This entry records the search for a crystal, among 8 films with (010) faces, with an electron affinity of 4.86 eV, within 0.06 eV. The electron affinity is calculated with vdW-DF2 in SIESTA 5.4.2, one candidate at a time. The calculations start from structures that had already been relaxed at the PBEsol level.

For each candidate, the band gap is available from earlier work and appears in the table below.

```
candidate       crystal structure             film  band gap (eV)
CaCdS2O8(010)                Amm2            6.9 Å           3.80
GaInN2(010)                    Cm            6.7 Å           0.89
Ge3Sn(010)                 P2_1/m  8.2 Å, H-capped           0.90
PdSeS(010)                 P2_1/c            5.7 Å           0.57
Pb2O3(010)                   Cmcm           11.1 Å           1.16
YTaO4(010)                   P2/c           16.3 Å           4.07
KIO3(010)                  P2_1/m           12.7 Å           3.37
NaLiY2Se4(010)               C2/m           10.1 Å           1.41
```

For films with (010) faces, previous results show a tendency for the electron affinity to be smaller where the band gap is larger. This is used to guide the search. The first candidate is Pb2O3(010), whose electron affinity comes out as 4.18 eV. Too low. The search turns to PdSeS(010), whose band gap of 0.57 eV is smaller, and finds 4.92 eV. This is close enough to the target of 4.86 eV, and the search concludes with this crystal after two runs.